At what biaxial strain in the (0001) plane does the volume per atom of ZnHgSe2 (P3m1) come to 25.53 Å³, within a tolerance of 0.03 Å³? Calculations with Stillinger-Weber in LAMMPS 22 Jul 2025 are used to find out. For this question the available runs cover -0.8, 0, +0.8 and +1.6 % only.

The opening run is made at 0 % and comes out at 25.28 Å³. So far the result is too low. It is known that stretching a crystal usually gives it more volume, so +1.6 % is the natural next step, and it gives 25.73 Å³.

By a linear estimate from the last two runs, the target should lie near +0.89 %. Using the closest available setting, +0.8 %, gives 25.51 Å³. This meets the target of 25.53 Å³ within the tolerance, and the search is complete.